Elastic constant C11 as a selection criterion for crystals that contain zirconium

Among 10 crystals that contain zirconium, which one has an elastic constant C11 of 376 GPa, to within 10 GPa? Candidates are calculated one after the other with r2SCAN+rVV10 in VASP 6.6.1.

The table below lists the previously calculated mean nearest-neighbour distance for each of the candidates.

```
candidate         structure  mean nearest-neighbour distance (Å)
ZrNi3            Cu3Au type                               2.6219
BaZrO3     cubic perovskite                               2.2760
ZrS2                 P6_3mc                               2.5659
ZrN               rock salt                               2.2904
ZrIn3            Cu3Au type                               3.1524
ZrSi              rock salt                               2.6959
ZrHfSeS3               P3m1                               2.5725
ZrSe2              fluorite                               2.8428
ZrCd3            Cu3Au type                               3.0891
ZrHfO4                I-4m2                               2.0591
```

Earlier results for crystals that contain zirconium show that those with a larger mean nearest-neighbour distance mostly have a lower elastic constant C11. This relation is used to guide the choice of candidates.

The first candidate is ZrCd3, whose elastic constant C11 comes out as 112 GPa.

The value lies below the target. The search therefore moves to ZrS2, whose mean nearest-neighbour distance of 2.5659 Å is smaller, and obtains 141 GPa.

This is too low, so a crystal with a smaller mean nearest-neighbour distance is chosen next: ZrHfO4, with a mean nearest-neighbour distance of 2.0591 Å. It gives 371 GPa.

The value agrees with the target of 376 GPa within the tolerance, so this crystal is the one being looked for.